Which biaxial strain in the (001) plane gives Mg4ZnO5 (I4/mmm) a minimum direct gap of 4.461 eV, within 0.020 eV? Runs with r2SCAN in VASP settle this. The runs are restricted to -1.2, 0, +1.2 and +2.4 %, and no other settings are available.

A first calculation at +1.2 % yields 4.404 eV.

This is too low, and one run does not show which way to go, so a second run is made at +2.4 %. It gives 4.310 eV.

A straight line through the last two runs reaches the target at about +0.5 %. The nearest available setting is 0 %, which gives 4.494 eV.

No setting meets the tolerance. The neighbouring settings 0 % and +1.2 % give results either side of the target of 4.461 eV, but neither lies close enough. The nearer is 0 %, with 4.494 eV, and a straight line between the two results reaches 4.461 eV at about +0.4 %.